Which biaxial strain in the (010) plane gives Ge2TeSe (Pmn2_1) a minimum direct gap of 1.261 eV, within 0.020 eV? This is determined with GLLB-SC in GPAW 26.7.0. The structures used here were relaxed with r2SCAN+rVV10 in advance. No settings other than -1.2, 0, +1.2 and +2.4 % are available for runs.

The search starts at 0 %, with a result of 0.967 eV. Too low, with no direction known from one run. A second run at +1.2 % yields 1.142 eV. A linear estimate through the last two results gives about +2.0 %. Nearest available is +2.4 %: 1.260 eV. This is within the tolerance. The search is complete after three runs.